Setting the volume per atom of HgTe (zinc blende) by varying the share of Te replaced by S

Calculations with PET-OMat-S+D3(BJ) in UPET 0.3.1 are used to find a share of Te replaced by S for HgTe (zinc blende). At that setting, the volume per atom should equal 25.7 Å³ within 0.5 Å³. Only the settings 0, 25, 50, 75 and 100 % can be computed. Values between them are not available.

The first setting is 50 %. It gives 30.4 Å³.
This is too high. One run does not show which way to go. A second run is therefore made at 75 %. It gives 28.2 Å³.
The step was in the right direction but too small. The next setting is 100 %. There the value is 25.9 Å³.
This is within the tolerance. No further run is needed.